The task is to pick out, from 12 crystals of space group P4/mmm that contain palladium, a crystal whose formation energy is -0.2326 eV/atom within 0.0100 eV/atom. Each candidate is calculated in turn with PBE, using VASP 6.6.1.

The table below lists the volume per atom for each candidate, taken from earlier calculations.

```
candidate   volume per atom (Å³)
Co2Cu21Pd5                  12.6
MgGa6Pd                     19.0
Ta6PdPt                     17.4
FeAuPd6                     15.3
Zr8CdCoPd2                  20.4
Au6PdPt                     17.3
Nb6PdPt                     17.3
NiAu2Pd                     15.5
FePd                        13.8
NaGa6Pd                     19.9
LiGa6Pd                     18.9
PdIr                        14.8
```

In earlier results for crystals of space group P4/mmm that contain palladium, the ones with a larger volume per atom were mostly the ones whose formation energy was lower, and that guided the order of the search. I started with FeAuPd6, which gave -0.0886 eV/atom. The result lies above the target. The next candidate was Ta6PdPt, with a larger volume per atom of 17.4 Å³, and it gave -0.1903 eV/atom. A linear estimate from the last two results points to a volume per atom of about 18.3 Å³. I took LiGa6Pd, the nearest of those left with 18.9 Å³, and got -0.2393 eV/atom. Since that is close enough to -0.2326 eV/atom, this crystal is the one the search was meant to find, and the search ends after three runs.